The aim of this search is to identify, among 11 crystals of four elements, one whose elastic constant C44 equals 80 GPa to within 3 GPa. Each candidate was calculated individually with UPET 0.3.1 at the PET-OMat-S level. The table below gives the mean nearest-neighbour distance of each candidate, taken from earlier calculations.

| candidate | structure | mean nearest-neighbour distance (Å) |
|---|---|---|
| BaSrAl7Ge | P4mm | 2.8226 |
| MgCd2Te2Se | P3m1 | 2.7359 |
| TiNiCuW | P4mm | 2.5522 |
| W2Mo2Si7Ge | P4mm | 2.6123 |
| Cs2InAgBr6 | Fm-3m | 2.9973 |
| MnFeCo3Pd3 | R-3m | 2.6474 |
| LiCdAuSn | F-43m | 2.9577 |
| Mg7CdTe2S6 | P3m1 | 2.5119 |
| HfFe2MoSb2 | R3m | 2.4973 |
| ScAlIn2N4 | R3m | 2.2316 |
| KLiMnS2 | I-4m2 | 2.6461 |

The choice of the next candidate draws on earlier results for crystals of four elements, in which a larger mean nearest-neighbour distance was mostly accompanied by a lower elastic constant C44.

Starting with LiCdAuSn, the calculated elastic constant C44 is 16 GPa. As the result falls short of the target, we turned to MnFeCo3Pd3, whose mean nearest-neighbour distance is smaller (2.6474 Å). The calculated value is 61 GPa. From the last two results, a linear estimate gives a mean nearest-neighbour distance of approximately 2.5164 Å. Among the candidates not yet calculated, Mg7CdTe2S6 (2.5119 Å) is nearest, and its value is 13 GPa. The result for Mg7CdTe2S6 moved away from the target, contrary to the rule of thumb, so the mean nearest-neighbour distance is evidently not the only factor. Being below the target, this result points to a smaller mean nearest-neighbour distance. ScAlIn2N4, with 2.2316 Å, was therefore calculated next and gives 96 GPa. Since the result is too high, a candidate with a larger mean nearest-neighbour distance was selected, namely HfFe2MoSb2 (2.4973 Å), which gives 78 GPa. This crystal meets the requirement, and no further candidates were examined.